For CaMgSi2O6 (C2/c), we want to find the biaxial strain in the (001) plane at which the volume per atom comes to 10.97 Å³, within 0.03 Å³. We answer this with calculations using r2SCAN in VASP 6.6.1. It helps to know from the start that runs are possible only at -2, -1, 0, +1 and +2 % and at no setting in between.

Our first calculation is at +2 %, and the result is 11.34 Å³.

Let us use what we know from physics. The current value is too high, and stretching a crystal usually gives it more volume. That points us toward 0 %, and the calculation gives 10.98 Å³. This is within the tolerance, so we stop. In total the search needed two runs.